Matching the transverse speed of sound to a target across crystals of space group I-4m2 that contain arsenic

One of 12 crystals of space group I-4m2 that contain arsenic is wanted whose transverse speed of sound is 2.78 km/s within 0.04 km/s. The transverse speed of sound comes from MACE-MPA-0 runs in MACE 0.3.16, one crystal per run.

Already available for every candidate is its mean atomic mass:

| candidate | mean atomic mass (u) |
|---|---|
| Al3Ga4BiAs6 | 72.7 |
| LaScAs2O8 | 38.5 |
| GaIn4As4P | 86.0 |
| AlIn2As3 | 80.2 |
| Ga3AsP2 | 57.7 |
| AlGa2As3 | 65.2 |
| B8Sb4AsP3 | 46.3 |
| In3SbAs2 | 102.7 |
| Ga5As4P | 67.9 |
| In5As4P | 90.5 |
| GaIn2SbAs2 | 95.2 |
| Al5As4P | 46.6 |

Earlier results for crystals of space group I-4m2 that contain arsenic show that those with a higher mean atomic mass mostly have a lower transverse speed of sound. This guides the choice of candidates.

Starting with AlIn2As3, the transverse speed of sound comes out at 2.22 km/s. Since that is too low, Ga3AsP2, with a lower mean atomic mass of 57.7 u, is next. Result: 3.08 km/s. Linear estimate: mean atomic mass ≈ 65.5 u. Closest remaining candidate: AlGa2As3, at 65.2 u. Result: 2.72 km/s. The search for the target of 2.78 km/s ends without a result. Based on the results and the guiding rule, the mean atomic mass should be between 57.7 u and 65.2 u. None of the untried candidates has a value there. The best result was 2.72 km/s, for AlGa2As3.